We search 14 crystals of space group C2/m that contain oxygen for one with a bulk modulus of 36.74 GPa, within 5.00 GPa. One candidate at a time is calculated with SevenNet-0 in SevenNet. The following table gives the volume per atom of the candidates, taken from earlier calculations.

| candidate | volume per atom (Å³) |
|---|---|
| ZrRuPb2O6 | 13.57 |
| ZnSnO3 | 12.75 |
| Mg2Zn2SiSnO8 | 11.17 |
| Pb6S5O | 26.14 |
| LaLuCu2O4 | 16.45 |
| Hf2NbGeO8 | 10.88 |
| Sr2ZrRuO6 | 13.47 |
| Sr2ZrHfO6 | 14.15 |
| Ca2ZrRuO6 | 12.70 |
| LuTaO4 | 14.95 |
| Ta2SO4 | 21.29 |
| BaSrO4 | 20.00 |
| Mg5HgO6 | 10.63 |
| Mg5SnO6 | 10.87 |

Among crystals of space group C2/m that contain oxygen, a larger volume per atom mostly goes with a lower bulk modulus, as earlier results show. We use this to choose among the candidates. First, Ta2SO4 is calculated. The result is a bulk modulus of 114.27 GPa. The result is above the target. The next choice is a crystal with a larger volume per atom: Pb6S5O, at 26.14 Å³. It gives 38.24 GPa. This result is within the tolerance, so this is the crystal being sought.